The search is for one of 10 crystals of space group R3m that contain nitrogen with a minimum optical phonon frequency of 34.58 cm⁻¹, give or take 3.00 cm⁻¹. Each candidate is calculated in turn with GFN1-xTB in tblite.

Earlier calculations already give the volume per atom of each candidate, as listed below.

| candidate | volume per atom (Å³) |
|---|---|
| B5P4N | 10.79 |
| GaB4N5 | 6.98 |
| ZrSi4GeN8 | 9.67 |
| GaB4P2N3 | 9.67 |
| AlGa4As4N | 21.25 |
| AlB4N5 | 6.93 |
| HfTi3C3N | 10.10 |
| HfSi4GeN8 | 9.66 |
| Si4GeSnN8 | 9.49 |
| Si4GePbN8 | 9.99 |

Previous results give us a rule of thumb for crystals of space group R3m that contain nitrogen. When their volume per atom is larger, their minimum optical phonon frequency is mostly lower, and this guides the choice.

1. The first candidate is HfSi4GeN8, with a minimum optical phonon frequency of 132.39 cm⁻¹.
2. The result is above the target, so we turn to a crystal with a larger volume per atom, namely AlGa4As4N (21.25 Å³), which gives 32.96 cm⁻¹.

With this result, the search is over: this is the crystal we wanted, found after two runs.